Screening crystals that contain scandium by formation energy

The task: find one of 15 crystals that contain scandium whose formation energy is -2.8226 eV/atom, within 0.1000 eV/atom. We calculate candidates one by one with PBE in CP2K. The table below shows the mean nearest-neighbour distance for each candidate, taken from earlier calculations.

```
candidate,mean nearest-neighbour distance (Å)
LuScO3 (P3m1),2.1651
LiScS2 (R-3m),2.6054
Sc2SeO2 (I4/mmm),2.2959
Sc2GaN3 (Cm),2.0386
ScAl2P3 (P-6m2),2.5485
LuSc2AlO6 (R3),2.0050
ScZr2C3 (I4/mmm),2.3360
ScInCu2O4 (P2/m),1.9392
KScTi2O6 (Amm2),1.9632
Sc3Ge2SbTe4Se4 (C222),2.8211
Sc2ZrAs2S2 (Pmmm),2.6229
YSc2N3 (P-3m1),2.3110
Na3ScI6 (Fm-3m),3.1663
ScPS4 (I-4),2.1378
Sc2GaInO6 (R3),2.0430
```

Earlier data on crystals that contain scandium show a trend. Those with a larger mean nearest-neighbour distance mostly also have a higher formation energy. We let this trend guide the search. The first candidate is YSc2N3. Its formation energy comes out as -1.8738 eV/atom. Above the target. Next comes KScTi2O6, with a smaller mean nearest-neighbour distance of 1.9632 Å. It gives -2.8850 eV/atom. This crystal fits the target of -2.8226 eV/atom. We end the search here.